# Looking through crystals of space group R3m for a given minimum direct gap

We have 12 crystals of space group R3m and want one whose minimum direct gap is 5.01 eV, plus or minus 0.10 eV. One candidate at a time, we calculate it with LAK in VASP 6.6.1. We took the structures as relaxed with LDA and then ran the calculations on them. What we already know for every candidate is the mean atomic mass, listed here.

```
candidate,mean atomic mass (u)
GaAl3As4,56
Ga4InAs5,77
Sn4SeS7,65
AlGa3Sb4,90
AlBAs2,47
Si4SnC5,29
CdPbTeSe,132
GaInAs2,84
Ga4InN5,46
Zn3Cd2Se2S3,68
SiGe3,61
NaCNO,16
```

The choice is guided by earlier results for crystals of space group R3m, in which a higher mean atomic mass mostly came with a smaller minimum direct gap.

The first candidate is CdPbTeSe, which gives 1.51 eV. The result is below the target, so we pick a crystal with a lower mean atomic mass, namely AlBAs2 at 47 u, and get 1.24 eV. Against what the rule of thumb suggests, AlBAs2 takes us further from the target, which shows the mean atomic mass isn't the whole story. Since that's too low, we look for a lower mean atomic mass. For NaCNO the mean atomic mass is 16 u, and the result is 5.01 eV. This is close enough to the target of 5.01 eV, so the search can stop with this crystal.